# Worked example: the biaxial strain in the (0001) plane at which CaAlSiH (P3m1) reaches a given longitudinal speed of sound

At what biaxial strain in the (0001) plane does the longitudinal speed of sound of CaAlSiH (P3m1) reach 7.00 km/s, to within 0.02 km/s? We answer this with calculations using PBEsol in Quantum ESPRESSO. Only the settings -3, -2, -1 and 0 % can be computed. Intermediate values are not available.

We begin at 0 % and obtain 6.83 km/s. With the first run made at a limit of the range and its value too low, settings on only one side are left for consideration. -2 % is selected next. The result is 7.07 km/s.

A linear estimate from the last two runs puts the target at roughly -1.4 %. The nearest setting we can use is -1 %, and there the result is 6.96 km/s. The search therefore ends without a setting that satisfies the tolerance. Settings -2 % and -1 % are neighbours and their results bracket 7.00 km/s, yet both miss it by too much. The best we can offer is -1 %, with 6.96 km/s, and a linear estimate puts the target at about -1.4 %.